In this exercise we search among 12 crystals with the bcc structure for one whose Fermi velocity is 8.0 ×10⁵ m/s within 0.4 ×10⁵ m/s. Each candidate is calculated in turn with revPBE in GPAW. For each candidate, the volume per atom has been calculated before, and we gather these values in the table below.

| candidate | volume per atom (Å³) |
|---|---|
| Pt | 15.989 |
| Ru | 14.375 |
| Nb | 18.306 |
| V | 13.767 |
| Au | 18.670 |
| W | 16.253 |
| Ta | 18.558 |
| Ti | 17.583 |
| Sb | 27.387 |
| Mn | 11.203 |
| Mo | 15.909 |
| Al | 17.160 |

Among crystals with the bcc structure, earlier results show that a larger volume per atom mostly goes with a higher Fermi velocity. This trend helps us decide which candidate to try next.

The first candidate is Al, and its Fermi velocity comes out as 15.9 ×10⁵ m/s. The value lies above the target, so the next candidate should have a smaller volume per atom. We take Mn, with 11.203 Å³, and obtain 2.5 ×10⁵ m/s. A straight line through the last two results puts the target at a volume per atom of about 13.648 Å³. Of the candidates left, V comes nearest with 13.767 Å³, and it gives 3.8 ×10⁵ m/s. That falls short, so we pick a candidate with a larger volume per atom, namely Pt (15.989 Å³), which yields 6.6 ×10⁵ m/s. The value lies below the target, so the next candidate should have a larger volume per atom. We take W, with 16.253 Å³, and obtain 7.9 ×10⁵ m/s. We have therefore found the crystal we were looking for, after five runs in total.